## The strain along [0001] under uniaxial stress at which GaInP2 (P3m1) reaches a given volume per atom

The question here is what strain along [0001] under uniaxial stress brings the volume per atom of GaInP2 (P3m1) to 22.197 Å³, within 0.020 Å³. Runs with PBEsol+D3(BJ) in GPAW are used to find it. The settings covered by the runs are -1, 0, +1 and +2 %. No other settings can be checked with this data.

A first run is made at +2 %. It gives 22.552 Å³. We know that stretching a crystal usually gives it more volume. With the value so far too high, the next run is placed at +1 %. It gives 22.426 Å³.

A straight line through the last two runs reaches the target at about -0.8 %. The nearest available setting is -1 %, which gives 22.184 Å³. That meets the target: at -1 %, the result is 22.184 Å³. The search took three runs.